At what biaxial strain in the (0001) plane does the band gap of Li2TaNbO6 (R-3) reach 2.84 eV, to within 0.01 eV? In this example we answer that question with PBEsol calculations in CP2K. Only the following settings are available for the runs: -2.4, -1.2, 0, +1.2 and +2.4 %.

The first run, at +2.4 %, gives 2.76 eV. As the first run was made at an end of the range and fell short, there is just one direction left to explore. Trying 0 % gives 2.84 eV. This lies within the tolerance, so the search is finished after two runs.